The search covers 10 crystals that contain nitrogen. For each candidate, VASP calculates the band gap with PBE. The target is 0.9 eV, with a tolerance of 0.1 eV.

The search uses the known mean atomic mass of each candidate, given below.

| candidate | mean atomic mass (u) |
|---|---|
| AlIn3N4 (P-43m) | 53 |
| ZrHf2Nb2N5 (R-3m) | 70 |
| V4Ga2PN (P-3m1) | 49 |
| ZrTa2Nb2N5 (R3m) | 71 |
| Zr2PN (R-3m) | 57 |
| Hf3TiCN3 (I4mm) | 80 |
| GaN (NiAs type) | 42 |
| Sc8AlInN10 (R-3m) | 32 |
| YSc2Ga2N5 (R3m) | 39 |
| RbNbN2 (R-3m) | 52 |

Earlier results for crystals that contain nitrogen show that those with a higher mean atomic mass mostly have a smaller band gap. This guides the choice of candidates.

The first calculation is for ZrTa2Nb2N5. The band gap is 0.0 eV.

The value falls short of the target. A crystal with a lower mean atomic mass is chosen next: YSc2Ga2N5, at 39 u. It gives 0.9 eV.

The sought crystal has been found. No further candidates are checked.